At which biaxial strain in the (0001) plane does the volume per atom of YAl2InN4 (P3m1) reach 14.28 Å³, within 0.05 Å³? To answer this, calculations with PET-OMat-S in UPET 0.3.1 are run at several settings. For this question we are restricted to runs at -3, -1.5, 0, +1.5 and +3 %.

A first calculation at 0 % returns 13.81 Å³. The result up to this point is too low. It is known that stretching a crystal usually gives it more volume, so the setting has to be shifted accordingly, and with +1.5 % the calculation gives 14.05 Å³. The linear estimate based on the two most recent runs is about +2.9 %. Since +3 % is the nearest setting available, we calculate there and find 14.26 Å³. After three runs, the setting +3 % gives 14.26 Å³, which satisfies the target of 14.28 Å³.